Calculations with RPBE in GPAW 26.7.0 are used to search 15 crystals of 5 elements for one whose band gap comes to 0.534 eV, allowing a deviation of 0.100 eV, with one candidate calculated at a time. The crystal structures used in these calculations had previously been relaxed with PBEsol.

The table below lists the candidates together with their mean atomic mass, which is already known.

```
candidate             mean atomic mass (u)
Zn2Pb4TeSe4S (Amm2)                 119.59
Zn2CdHgTe2Se2 (Pmm2)                107.11
ScInSiSnO7 (P1)                      38.05
Mg2WMoH4O10 (P1)                     27.36
Cd2Pb4TeSe4S (Amm2)                 127.43
NaTaNbAgO6 (R3)                      50.07
Zn2BeHgTe2Se2 (Pmm2)                 94.19
Ge3Sn3Te2Se3S (Amm2)                 91.52
ZnCdSiGeO6 (R3)                      37.45
Al5Ga2InSb2As6 (Pm)                  67.64
ScAlGaInO6 (Cm)                      35.25
FeCoSb2PS (Pm)                       70.22
Al2In4Sb2AsP3 (Cm)                   77.05
AlGa3SbAs2P (Pm)                     67.34
HfTiNb4Mn2P4 (Pm)                    69.31
```

Earlier results for crystals of 5 elements show that those with a higher mean atomic mass mostly have a smaller band gap, and this trend guides the choice of candidates. The search opens with Zn2Pb4TeSe4S, for which the band gap comes to 0.000 eV. This falls short of the target, and the search therefore turns to a crystal with a lower mean atomic mass, namely Zn2BeHgTe2Se2 (94.19 u). Its result is 0.543 eV. Zn2BeHgTe2Se2 meets the target with 0.543 eV, and the search ends after two runs.